Biaxial strain in the (0001) plane and the mean nearest-neighbour distance of TiAl3O6 (R3)

At which biaxial strain in the (0001) plane does the mean nearest-neighbour distance of TiAl3O6 (R3) reach 1.905 Å, within 0.001 Å? This is answered by calculations with PBEsol in VASP 6.6.1. Only the settings 0, +0.75, +1.5 and +2.25 % can be computed.

A first calculation at +0.75 % gives 1.888 Å. The value so far is too low. Since stretching a crystal usually moves its atoms apart, the next setting is +1.5 %, which gives 1.896 Å. From a linear estimate based on the last two runs, the target should be reached at roughly +2.34 %. The nearest available setting is +2.25 %, so the next run is made there. It gives 1.904 Å. This meets the target of 1.905 Å within the tolerance. The search is complete.